Which of 15 crystals of space group R3 has a shear modulus of 63 GPa, within 3 GPa? To answer this, the shear modulus of one candidate after another is calculated with SevenNet-0 in SevenNet. The formation energy of each candidate is already known from earlier calculations and is listed in the table below.

| candidate | formation energy (eV/atom) |
|---|---|
| CsKHfH6O6 | -1.7350 |
| Pd4Si3Ge | -0.4810 |
| Sc2GaInSe6 | -1.0153 |
| Li2IrReO6 | -1.5143 |
| LiTi2InO6 | -2.5867 |
| Li2TaNbSe6 | -0.7721 |
| La2ScInO6 | -3.0460 |
| ScAl3O6 | -3.1408 |
| Li2NbAsO6 | -1.9912 |
| MgZn4CdO6 | -1.5864 |
| Si5Sn3 | 0.3063 |
| HfZn2GeO6 | -2.0971 |
| Ni3RuSi4 | -0.5405 |
| ZrHf3Mo2N6 | -1.0987 |
| Al2SnPbO6 | -2.0895 |

Earlier results for crystals of space group R3 show that those with a higher formation energy mostly have a lower shear modulus. This trend guides the choice of the next candidate. Starting with Li2TaNbSe6, we obtain 6 GPa. As the result falls short of the target, we turn to a crystal with a lower formation energy, namely HfZn2GeO6 (-2.0971 eV/atom), which yields 81 GPa. A straight line through the last two results puts the target at a formation energy of about -1.7791 eV/atom. Of the candidates left, CsKHfH6O6 (-1.7350 eV/atom) comes nearest, and it gave 8 GPa. Joining the last two results with a straight line points to a formation energy of about -2.0078 eV/atom. Among those still untried, Li2NbAsO6 (-1.9912 eV/atom) is nearest, and its result is 26 GPa. Since the last result is too low, Al2SnPbO6 is chosen next for its lower formation energy of -2.0895 eV/atom. The calculation gives 66 GPa. The result falls within the tolerance, so this crystal is the one sought, found after five runs.